The aim is to find the biaxial strain in its plane that gives ZrSeS (single layer) a band gap of 0.80 eV, within 0.01 eV. This is worked out with a series of calculations using GFN1-xTB in tblite 0.8.0. Runs are possible at -1.5, 0, +1.5 and +3 %, and at no other settings.

To begin with, a run at 0 % gives 0.77 eV. It is too low so far, but one run alone cannot tell us which way to move. A second run at +1.5 % gives 0.80 eV. That is within the tolerance, so the search ends here after two runs.